**Finding the biaxial strain in the (010) plane at which Sb2Se3 (Pnma) reaches a target mean nearest-neighbour distance**

At what biaxial strain in the (010) plane is the mean nearest-neighbour distance of Sb2Se3 (Pnma) 2.7257 Å, to within 0.0006 Å? We find out with rVV10 calculations in the unnamed plane-wave code. Runs are possible only at -3, -2, -1 and 0 %.

At 0 %, the first result is 2.7173 Å. The opening run takes an extreme setting. Its value comes out too low, so only the settings on one side stay in play. Next is -2 %, which gives 2.7260 Å. That is within the tolerance. The search ends after two runs.